Screening crystals of three elements for a target effective hole mass

Among 8 crystals of three elements, we search for one with an effective hole mass of 0.806 mₑ within 0.050 mₑ, calculating each candidate separately with PBE in GPAW 26.7.0 with local orbitals. Structural relaxation was not part of these runs: it had been done before with PBEsol.

From earlier calculations we already have the minimum direct gap for every candidate:

| candidate | minimum direct gap (eV) |
|---|---|
| ZrCoBi (half-Heusler) | 1.600 |
| Zn4TeSe3 (Cm) | 0.962 |
| Al4SeS3 (Pm) | 1.981 |
| SiSnC2 (P3m1) | 2.125 |
| GaBP2 (P-4m2) | 0.789 |
| Ge2SiN4 (Pm) | 2.980 |
| Li4GeO4 (P-1) | 4.310 |
| AgSbF4 (Cmmm) | 1.544 |

Earlier results for crystals of three elements show that those with a larger minimum direct gap mostly have a larger effective hole mass. This guides the choice of the next candidate.

To start, we take Li4GeO4, which gives 4.255 mₑ.

To bring the value down, Zn4TeSe3 is calculated (minimum direct gap 0.962 eV, smaller): 0.258 mₑ.

A straight line through the last two results puts the target at a minimum direct gap of about 1.421 eV. Of the remaining candidates, AgSbF4 (1.544 eV) comes nearest and gives 1.023 mₑ.

Taken together, the results so far and the rule that guided the search place the wanted crystal at a minimum direct gap between 0.962 eV and 1.544 eV. None of the untried candidates falls in that interval, so the search ends here without a match. The closest result was that of AgSbF4, at 1.023 mₑ.